Our target is a maximum zone-centre phonon frequency without LO shift of 193.1 cm⁻¹ for YPt3 (Cu3Au type), within 0.5 cm⁻¹. We vary the biaxial strain in the (001) plane and calculate each setting with r2SCAN in the unnamed code. We restrict the search to -1, 0, +1 and +2 %, since these are the only settings at which a run is possible.

A first calculation at +1 % gives 194.9 cm⁻¹. Too high. With only one run we lack a direction, so we calculate at 0 % and find 196.6 cm⁻¹. A straight line through the last two runs reaches the target at about +2.1 %. The nearest available setting is +2 %, which gives 193.0 cm⁻¹. That value lies close enough to the target, 193.1 cm⁻¹, and we stop after three runs.